**A crystal with a set change in volume per atom among point defects in crystals that contain indium**

The task is to find a crystal with a change in volume per atom of 1.2 %, within 0.1 %, among 11 point defects in crystals that contain indium. Calculations run one by one with PBEsol in GPAW. The following table gives the distance to the site's neighbours of each candidate. All values come from earlier calculations.

| candidate | crystal structure | defect | mean distance to neighbours (Å) |
|---|---|---|---|
| AlInS3 | R3c | Ti-doped, cell of 30 atoms | 2.46 |
| AlGaInAs3 | P3m1 | Sn-doped, cell of 24 atoms | 2.63 |
| AlIn5As3P3 | P3m1 | Hg-doped, cell of 36 atoms | 2.54 |
| GaInS3 | R32 | Sn-doped, cell of 30 atoms | 2.63 |
| Li2AlInSe4 | I-4 | Hg-doped, cell of 32 atoms | 2.64 |
| AlInAsP | Pm | Mg-doped, cell of 24 atoms | 2.52 |
| Rb3InS3 | C2/m | Pb-doped, cell of 28 atoms | 2.64 |
| AlInAs2 | R3m | Se-doped, cell of 32 atoms | 2.66 |
| In5SbAs4 | Cm | 20% Pb | 2.79 |
| GaIn2Sb2As | P3m1 | Te-doped, cell of 36 atoms | 2.84 |
| GaIn2SbAs2 | P3m1 | 25% Sn | 2.66 |

Guide for this search: among point defects in crystals that contain indium, those with a larger distance to the site's neighbours mostly have a larger change in volume per atom. This comes from earlier results.

Starting candidate: Ti-doped AlInS3, with -1.3 %. That is too low. Next comes a crystal with a larger distance to the site's neighbours: Sn-doped AlGaInAs3, at 2.63 Å. It gives 1.2 %. This is the crystal the search was for. The search ends.